I wanted to find out which of 13 crystals that contain strontium had a volume per atom of 14.855 Å³, within 0.800 Å³. The candidates were calculated one at a time with PET-MAD-S 1.6 in UPET. The known mean atomic mass of the candidates is listed in the next table.

```
candidate,mean atomic mass (u)
SrZrAl2O6 (R32),33
NaSr2CBr (P4mm),58
SrTaNO2 (C2/m),63
SrGaCu2 (R-3m),71
BaSrZrHfO6 (Pmmm),59
Sr2MgSb2 (Cmc2_1),89
SrCaCu2Sb2 (P-3m1),83
SrCaSn2O6 (Fm-3m),46
SrTa3C6 (R3m),70
SrLi2Ta2Se7 (I4/mmm),85
Sr2WMoO8 (I-4),49
SrCo2Ge2 (I4/mmm),70
SrCaPI (P4/mmm),71
```

The choice was guided by earlier results for crystals that contain strontium, in which a higher mean atomic mass was mostly found together with a larger volume per atom.

1. For the first candidate, SrZrAl2O6, the volume per atom was 10.223 Å³.
2. The value was too low. The next candidate therefore had a higher mean atomic mass: SrCaSn2O6, with 46 u, which gave 13.191 Å³.
3. A linear estimate based on the last two results gave a mean atomic mass of about 53 u. The closest remaining candidate, Sr2WMoO8 at 49 u, gave 14.617 Å³.

The result for Sr2WMoO8 was 14.617 Å³, which met the target of 14.855 Å³. The search took three runs.